# Which of the crystals that contain silicon has the wanted band gap

Question: which of 10 crystals that contain silicon has a band gap of 1.36 eV, within 0.20 eV? The band gap is calculated with HSE06 in Quantum ESPRESSO 7.5, one candidate at a time. The calculations use structures relaxed beforehand with PBE.

Candidates and their known mean atomic mass:

| candidate | structure | mean atomic mass (u) |
|---|---|---|
| ZrSi5C6 | P3m1 | 25 |
| SiO2 | rutile | 20 |
| Cs2NaLiSiO4 | P1 | 43 |
| TiSi2O6 | C222 | 22 |
| SiC | wurtzite | 20 |
| OsSi | P2_13 | 109 |
| VCoSi | half-Heusler | 46 |
| Cs2Na2SiO4 | P-1 | 45 |
| CaSc2Si2 | P4mm | 37 |
| TiSiC2 | P6_3mc | 25 |

For crystals that contain silicon, earlier results indicate that the band gap is mostly smaller where the mean atomic mass is higher. The search uses this to decide which candidate to try.

1. First candidate: SiC, with 3.27 eV.
2. Above the target. A higher mean atomic mass is needed, so Cs2NaLiSiO4 comes next, with 43 u. Its result is 4.75 eV.
3. For Cs2NaLiSiO4, the value moved the wrong way. The mean atomic mass is not the only factor. The search goes on. With the result above the target, we try OsSi, whose mean atomic mass of 109 u is higher. Its result is 1.16 eV.

This crystal meets the target. Done.